We look for the pressure at which the density of Nb3WO8 (Immm) reaches 7.22 g/cm³, within 0.03 g/cm³, and answer this with PET-MAD-S 1.6 calculations in UPET. We restrict the search to 0, 5, 10 and 20 GPa, since the setup allows runs at these settings only.

We start at 0 GPa and get 7.06 g/cm³. The current value is too low, and pressure raises the density. The next run therefore uses 5 GPa and returns 7.20 g/cm³. This is within the tolerance, so the search ends.